The question is this. Which of 10 crystals that contain chromium has a degree of spin polarisation near the Fermi level of 101 %, within 4 %? The degree of spin polarisation near the Fermi level is calculated for one candidate at a time, with LDA in SIESTA. The geometries were not relaxed with the same method. They had been relaxed with rev-vdW-DF2 in advance.

The table gives the mean atomic mass of each candidate. These values are known in advance.

| candidate | structure | mean atomic mass (u) |
|---|---|---|
| CrPtS4 | P2/m | 62.55 |
| TaCrTe4 | P2/m | 123.89 |
| Cr2SnPbO6 | P4mm | 52.59 |
| Cr2Ge2O5 | P-3m1 | 36.58 |
| CrSeS | P3m1 | 54.34 |
| MnCrBr3Cl3 | R3 | 56.62 |
| CrPI | P-6m2 | 69.96 |
| CrAsSe4 | P2/m | 73.80 |
| Zn3CrTl2Se4 | P-4m2 | 97.28 |
| CrNiBr3Cl3 | R3 | 57.09 |

Earlier results for crystals that contain chromium show a pattern. Those with a higher mean atomic mass mostly have a lower degree of spin polarisation near the Fermi level. This guides the choice of candidates.

First, TaCrTe4 is calculated. Its degree of spin polarisation near the Fermi level is 1 %. The value is too low. A lower mean atomic mass is called for, so Cr2SnPbO6 comes next (52.59 u). The result is 100 %. With this result the target is met. The search ends here.